For Sc4InN5 (C2/m), the thickness of a film with (100) faces is sought at which the work function equals 3.66 eV within a tolerance of 0.01 eV. The work function is calculated with PBEsol using VASP. Calculations are available only at 4.6, 9.2, 13.8 and 18.4 Å.

The search begins at 13.8 Å, where the result is 3.45 eV.

The value is too low, and one run alone does not indicate the direction of change. A second run at 18.4 Å is therefore made, giving 3.39 eV.

The change went in the wrong direction, so the search turns to the opposite side. At 4.6 Å the value is 3.66 eV.

This is within the tolerance of the target, and the search ends here.